# Selection from crystals of space group P3m1 on the basis of maximum zone-centre phonon frequency without LO shift

Which of 15 crystals of space group P3m1 has a maximum zone-centre phonon frequency without LO shift of 245.64 cm⁻¹, within 20.00 cm⁻¹, was determined by calculating the maximum zone-centre phonon frequency without LO shift of the candidates one by one with PBEsol in the unnamed code.

Below, the bulk modulus known from earlier calculations is tabulated for each of the candidates.

| candidate | bulk modulus (GPa) |
|---|---|
| Mg2ZnCdSe4 | 52 |
| MgCd5Te3Se3 | 44 |
| Si11Ge | 92 |
| Nb3VCN3 | 323 |
| YGaInN3 | 182 |
| Al2SbP | 66 |
| AlNiCu | 152 |
| Zn3HgTe2Se2 | 52 |
| Al2GaB3As6 | 91 |
| TaAlN2 | 214 |
| HgCdSe2 | 51 |
| TiZnN2 | 214 |
| AlGaInAs3 | 65 |
| Si5PbC6 | 192 |
| Ga6PN5 | 156 |

For crystals of space group P3m1, earlier results indicate that the maximum zone-centre phonon frequency without LO shift is mostly higher when the bulk modulus is higher. This relation was applied in selecting the candidates. The calculation for Nb3VCN3, chosen as the first candidate, yielded 685.71 cm⁻¹. The result lay above the target. Accordingly, a candidate with a lower bulk modulus was selected, namely Ga6PN5 (156 GPa), which gave 659.56 cm⁻¹. Since the value exceeded the target, MgCd5Te3Se3, with a lower bulk modulus of 44 GPa, was calculated next, yielding 253.76 cm⁻¹. The target is met by MgCd5Te3Se3, with a value of 253.76 cm⁻¹, after three runs.